Runs with PBEsol in the unnamed code were used to locate the strain along [0001] under uniaxial stress at which the minimum optical phonon frequency of ScN (P6_3/mmc) equals 285.12 cm⁻¹ to within 0.50 cm⁻¹. We can run the calculations at -3, -2, -1 and 0 % and at no other setting.

At −2 %, the first calculation gives 286.50 cm⁻¹. The result lies above the target, so a second point is needed to find the direction. At 0 % the value is 246.39 cm⁻¹. Since the results at −2 % and 0 % bracket the target, I ran −1 % next, which lies between them. It gives 283.92 cm⁻¹. Settings −2 % and −1 % are neighbours, and their results enclose 285.12 cm⁻¹. Neither is close enough. The nearest result is 283.92 cm⁻¹, from −1 %. Drawing a straight line between the two, the target would be reached near −1.5 %.